## The thickness of a film with (11-20) faces that gives ZrTiN2 (P-6m2) a chosen density of states near the Fermi level

For ZrTiN2 (P-6m2), the aim is to locate the thickness of a film with (11-20) faces at which the density of states near the Fermi level equals 0.579 states/eV per atom within 0.007 states/eV per atom. The runs below were done with PBEsol in Quantum ESPRESSO. For this question the available runs cover 4.6, 6.1, 7.6 and 9.1 Å only.

At 9.1 Å, the starting point, the calculation yields 0.538 states/eV per atom.

The opening run sat at the end of the available range and fell short of the target. Only one direction is left to try, so 6.1 Å follows, with a result of 0.583 states/eV per atom. At 6.1 Å the calculation gives 0.583 states/eV per atom, which is close enough to 0.579 states/eV per atom. In all, two runs were needed.